# Which value of the strain along [0001] under uniaxial stress gives CaTiMoO6 (P312) the wanted density

At which strain along [0001] under uniaxial stress does the density of CaTiMoO6 (P312) come to 4.144 g/cm³, within 0.006 g/cm³? We answered this with PBEsol calculations in GPAW. Only -2, -1, 0, +1 and +2 % are available as settings for the runs.

We started at +1 %. This gives 4.118 g/cm³. It is known that stretching a crystal usually lowers its density. The result so far was too low, so the next setting was 0 %. This gave 4.145 g/cm³. This meets the target within the tolerance. The search required two runs. An interpolation between the runs places exactly 4.144 g/cm³ at about +0.04 %.